The pressure at which K4ZnAs2 (R-3m) attains a chosen minimum direct gap

We next determine the pressure that gives K4ZnAs2 (R-3m) a minimum direct gap of 1.54 eV, within 0.01 eV, through a series of HSE06@PBE calculations in GPAW. The geometries used throughout were relaxed beforehand with r2SCAN, a different method from the one used for the properties. Runs are available at 0, 0.5, 1 and 1.5 GPa and at no other settings.

A first run at 0 GPa returns 1.40 eV.

Because the first run was already at a limit of the range and came out too low, the remaining choices all fall on one side. 1 GPa was next in line and produced 1.54 eV.

This is within the tolerance of the target value, so the search ends here after two runs.